**Crystals that contain titanium screened by formation energy**

The question was which of 14 crystals that contain titanium had a formation energy of -0.4299 eV/atom, within 0.0400 eV/atom. It was answered by PBE+D3(BJ) calculations in VASP 6.6.1, one candidate after another.

The table below lists the mean nearest-neighbour distance of the candidates, taken from earlier calculations.

| candidate | mean nearest-neighbour distance (Å) |
|---|---|
| ZrTiSe4 (P-3m1) | 2.617 |
| TiSnTe2S2 (Pm) | 2.568 |
| HfTiGe2O8 (Pmm2) | 1.888 |
| TiVTe2S2 (P3m1) | 2.491 |
| TiPtTe3S (Pm) | 2.549 |
| TiWMo2Se8 (Pm) | 2.538 |
| HfTiTe10 (Amm2) | 2.861 |
| TiSn2Te3Se3 (P3m1) | 2.758 |
| HfTiSe2S2 (Cm) | 2.490 |
| Hf2TiSe3S3 (P3m1) | 2.539 |
| TiTeS (P-3m1) | 2.533 |
| Ti2Pt3Se8S2 (P-3m1) | 2.501 |
| TiTaSe2S2 (P-6m2) | 2.510 |
| Ti2Pt3Se10 (P-3m1) | 2.535 |

For crystals that contain titanium, earlier results indicated that the formation energy is mostly higher where the mean nearest-neighbour distance is larger. This was used to pick candidates.

The search began with TiSnTe2S2, whose formation energy came out as -0.6401 eV/atom. To raise the value, a larger mean nearest-neighbour distance was needed. ZrTiSe4, with a mean nearest-neighbour distance of 2.617 Å, came next and gave -1.2090 eV/atom. Contrary to the rule of thumb, ZrTiSe4 took the value further from the target. The mean nearest-neighbour distance alone did not decide the outcome, and the search went on. Since the value was too low, HfTiTe10 was calculated next, as its mean nearest-neighbour distance of 2.861 Å was larger. The result was -0.3713 eV/atom. From the last two results, a straight line pointed to a mean nearest-neighbour distance of about 2.844 Å. The remaining crystal closest to this was TiSn2Te3Se3, with 2.758 Å. Its result was -0.4124 eV/atom. The value was within the tolerance, so this crystal was taken as the result of the search.